Goal: a band gap of 2.0 eV, within 0.1 eV, among 11 crystals that contain selenium. Method: WC in FLEUR MaX-R8.1, applied to one candidate after another. Before these calculations, all structures had been relaxed with r2SCAN.

For each candidate, the mean atomic mass is already known:

| candidate | mean atomic mass (u) |
|---|---|
| Mg3ZnSe4 (P-43m) | 56.8 |
| SnSe (rock salt) | 98.8 |
| InPbAsSe (R3m) | 119.0 |
| Pb2SeS (P4/nmm) | 131.4 |
| Li2Cu2TeSe (P4mm) | 57.9 |
| Mg2SeS (R-3m) | 39.9 |
| Na2Cu2TeSe (P4mm) | 63.3 |
| HgCdSe2 (P-4m2) | 117.7 |
| Zn2Cd2Te2SeS (Pmm2) | 90.2 |
| Bi2SeO2 (I4/mmm) | 105.8 |
| Zn5TeSe4 (I-4m2) | 77.0 |

Earlier results for crystals that contain selenium show a trend. Those with a higher mean atomic mass mostly have a smaller band gap. We use this to guide the choice.

1. We calculate Zn5TeSe4 first. Its band gap is 0.9 eV.
2. Too low. The next choice is Mg2SeS, whose mean atomic mass is lower, at 39.9 u. Its result is 2.0 eV.

This is the crystal we were looking for. Its result matches the target, 2.0 eV.